Calculations with r2SCAN in VASP 6.6.1 were performed for one candidate at a time, to identify which of 10 crystals of space group P6/mmm that contain gold has a formation energy of -0.216 eV/atom within 0.020 eV/atom.

Values of the volume per atom from earlier calculations are collected below for all candidates.

| candidate | volume per atom (Å³) |
|---|---|
| LaAu2 | 24.31 |
| BaGaAu4 | 23.45 |
| SrAu5 | 21.37 |
| RbSrAu10 | 21.65 |
| BaAu2 | 28.24 |
| RbAu5 | 22.05 |
| NaAu5 | 20.53 |
| KAu5 | 21.43 |
| In2Ni3Au | 16.65 |
| ThAu2 | 22.74 |

Within crystals of space group P6/mmm that contain gold, earlier results link a larger volume per atom to a lower formation energy in most cases. The candidates were chosen on this basis.

Starting with In2Ni3Au, the formation energy comes out as -0.049 eV/atom. The value lies above the target. NaAu5, whose volume per atom is larger at 20.53 Å³, was calculated next and gives -0.221 eV/atom. This crystal is the one sought, and the search ends after two runs.